# Matching a target density within a set of crystals of two elements

Search among 11 crystals of two elements for a density of 12.369 g/cm³, within 0.300 g/cm³. Method: SevenNet-l3i5 in SevenNet, one candidate per run.

Candidates, with mean atomic mass as already known:

```
candidate     structure  mean atomic mass (u)
Si3Sn5             P3m1                  84.7
Ni7Au            P4/mmm                  76.0
TaAl2            P6/mmm                  78.3
Ga2Au      antifluorite                 112.1
Mg3As2            P-3m1                  44.6
Ni2Si      antifluorite                  48.5
CrN              I4/mmm                  33.0
NiCu               R-3m                  61.1
Pd4S            P-42_1c                  91.5
Sb3S4            P6_3/m                  70.5
PtPb2              P31m                 203.2
```

Earlier results for crystals of two elements show that those with a higher mean atomic mass mostly have a higher density. This guides the choice of candidates.

The search begins with NiCu, which gives 9.062 g/cm³. Below target. Pd4S, whose mean atomic mass is higher at 91.5 u, gives 9.919 g/cm³. The value is too low. Ga2Au, with a higher mean atomic mass of 112.1 u, comes next and gives 9.300 g/cm³. For Ga2Au the result moved the wrong way. This shows that mean atomic mass alone does not determine the outcome. The search continues. As the result falls short of the target, we turned to PtPb2, whose mean atomic mass is higher (203.2 u). The calculated value is 12.401 g/cm³. This crystal matches the target of 12.369 g/cm³. The search ends after four runs.